Control of the strain along [11-20] under uniaxial stress to set the volume per atom of ZrSe2 (CdI2 type)

The target is a volume per atom of 24.079 Å³ ± 0.030 Å³ for ZrSe2 (CdI2 type). The strain along [11-20] under uniaxial stress is varied and each setting is evaluated with PBE+D3(BJ) in GPAW. Calculations are available only at the following settings: -1.6, -0.8, 0, +0.8 and +1.6 %.

At 0 %, the initial calculation yields 24.214 Å³.

The result so far is too high. Given that stretching a crystal usually gives it more volume, −0.8 % is chosen next and yields 24.080 Å³.

This agrees with the target within the tolerance. The search ends after two runs.